Which of 11 crystals that contain gallium has an effective hole mass of 0.558 mₑ, within 0.020 mₑ? The effective hole mass is determined for one candidate at a time with GPAW using rSCAN. The structures had been optimised beforehand with PBEsol, a different method from that of the present calculations. As a starting point, the band gap of every candidate is available from earlier calculations, and these values are given in the following table.

| candidate | band gap (eV) |
|---|---|
| GaAlN2 (R3m) | 3.36 |
| ScGaAs2 (P3m1) | 1.07 |
| GaInS2 (Pmn2_1) | 1.73 |
| Ga2HgS4 (Ama2) | 1.05 |
| AlGaInAs3 (Imm2) | 0.97 |
| AlGa2As2P (I-4m2) | 1.77 |
| Al3Ga3AsP5 (P3m1) | 1.58 |
| Al2GaInP4 (P-42m) | 1.91 |
| Ga2O3 (R-3c) | 3.40 |
| ScGaN2 (R3m) | 2.68 |
| LiGaS2 (P-3m1) | 1.82 |

Earlier results for crystals that contain gallium show that those with a larger band gap mostly have a larger effective hole mass, and this trend guided the choice of candidates.

AlGa2As2P is taken as the first candidate and yields 0.205 mₑ. The value lies below the target, which points to a candidate whose band gap is larger. For ScGaN2, with 2.68 eV, the result is 0.828 mₑ. As the result exceeds the target, the search turns to a crystal with a smaller band gap, namely Al2GaInP4 (1.91 eV), and obtains 0.300 mₑ. In this case the search was unsuccessful. Its guiding rule and the data gathered indicate that the wanted crystal would have a band gap between 1.91 eV and 2.68 eV. Because no untested candidate lies within that interval, the search stopped at this point, with Al2GaInP4's value of 0.300 mₑ as the nearest result.